We search for the pressure that brings the mean nearest-neighbour distance of Y2ScAlN4 (P2/m) to 2.240 Å ± 0.001 Å. All runs use PBEsol in VASP. The choice of setting is limited to 0, 2, 4 and 6 GPa.

The first run, at 0 GPa, gives 2.247 Å.
The value so far is too high. Since pressure usually brings the atoms closer together, the next setting is 2 GPa. It gives 2.240 Å.
That is close enough to 2.240 Å. No further runs are needed.